# Tuning the maximum zone-centre phonon frequency without LO shift of ZrSe2 (single layer) by strain along a shortest lattice vector under uniaxial stress

I want the strain along a shortest lattice vector under uniaxial stress at which the maximum zone-centre phonon frequency without LO shift of ZrSe2 (single layer) reaches 241 cm⁻¹, within 1 cm⁻¹. I calculate it with MACE-MPA-0 in MACE 0.3.16. I have no settings other than -2.4, -1.2, 0, +1.2 and +2.4 % to work with.

I start at 0 %. It gives 236 cm⁻¹.

Below the target. To find the direction, I add a run at +1.2 %. It gives 233 cm⁻¹.

From a straight line through the last two runs: about -2.0 %. Next run at -2.4 %, the closest I can use. Result: 241 cm⁻¹.

This is close enough to 241 cm⁻¹. The search ends after three runs.